## Using the strain along [0001] under uniaxial stress to bring the minimum direct gap of CdTe (wurtzite) to a wanted value

For CdTe (wurtzite), we look for the strain along [0001] under uniaxial stress at which the minimum direct gap comes to 1.386 eV, allowing a deviation of 0.004 eV. Each run uses sX-LDA in VASP 6.6.1. Calculations are available only at the following settings: -1, -0.5, 0, +0.5 and +1 %.

At 0 %, the first result is 1.361 eV. One run cannot show whether to increase or decrease the setting, and the value is too low. At -0.5 % we obtain 1.384 eV. We have reached the target of 1.386 eV within the tolerance, so we stop.